The target for SiGe3Pb2 (P3m1) is a mean nearest-neighbour distance of 2.646 Å, within 0.001 Å. The setting to find is the biaxial strain in the (0001) plane, and PET-OMat-S calculations in UPET are used for it. The available settings are 0, +1, +2 and +3 %, and no others.

The first run, at +1 %, gives 2.637 Å. The value so far is too low. Since stretching a crystal usually moves its atoms apart, the next setting to try is +2 %. It gives 2.646 Å. That matches 2.646 Å within the tolerance, so no more runs are needed.